Among 14 crystals that contain germanium, we look for a crystal whose effective hole mass equals 1.57 mₑ within 0.10 mₑ. Each candidate is calculated in turn with PBEsol in VASP 6.6.1. The table below lists the minimum direct gap of each candidate from earlier calculations.

```
candidate              minimum direct gap (eV)
NbRhGe (half-Heusler)                     0.98
HfGeO3 (P4mm)                             2.38
SiGe2C3 (P3m1)                            2.09
Ti2Pt2SiGe (R3m)                          1.19
Ba2GeSnF12 (C2/m)                         5.24
GePb2Te3 (P3m1)                           0.51
ZnGeN2 (R-3m)                             1.02
Ge2PbC3 (P3m1)                            0.74
Mg2GeO4 (P-3m1)                           3.43
Mg2GeSnP4 (I-4)                           1.48
HfSiGe2O8 (Cmm2)                          2.28
TiGe2SnO8 (Cmm2)                          1.88
Li2MoGeO6 (R-3)                           2.57
Ge5PbC6 (P3m1)                            1.07
```

For crystals that contain germanium, earlier results link a larger minimum direct gap to a larger effective hole mass in most cases, which directs the search. The first candidate, NbRhGe, gives 0.40 mₑ. To bring the value up, we select TiGe2SnO8, whose minimum direct gap of 1.88 eV is larger, and obtain 1.50 mₑ. The result identifies this crystal as the one sought.